Which of 14 crystals of space group Pm has a mean nearest-neighbour distance of 2.3454 Å, within 0.0200 Å? Each candidate is calculated in turn. The calculations use SevenNet-0 in SevenNet.

Known values of the mean atomic mass for the candidates are these.

| candidate | mean atomic mass (u) |
|---|---|
| TiNb2Al5Co4 | 50.36 |
| Al5CoNi2CuIr | 56.70 |
| GaIn2BN4 | 45.78 |
| HfCo2NiSi4 | 58.42 |
| Ga2In2SbAs3 | 89.45 |
| AlGaIn2As2P2 | 67.27 |
| Be7HgTe8 | 80.28 |
| La3In4BiO12 | 63.85 |
| Mg6ZnCd3O10 | 35.42 |
| ScBiSb2Te4Se2 | 116.58 |
| Ni2Pt2Si3Ge | 83.05 |
| Fe2Co3Ni6Pt | 69.64 |
| GaIn2BAs4 | 76.23 |
| Ti3Co2NiSi2Ge | 49.88 |

Earlier results for crystals of space group Pm show a trend. Those with a higher mean atomic mass mostly have a larger mean nearest-neighbour distance. This guides the choice. The rule applies only to crystals of space group Pm.

The first candidate is GaIn2BN4. Its mean nearest-neighbour distance comes out at 1.8388 Å.

Too low. The next pick is Ga2In2SbAs3, whose mean atomic mass is higher, at 89.45 u. The result is 2.5704 Å.

A straight line through the last two results puts the target at a mean atomic mass of about 76.02 u. Of the remaining candidates, GaIn2BAs4 comes nearest, at 76.23 u. It gives 2.3356 Å.

This is the crystal sought. The search is complete.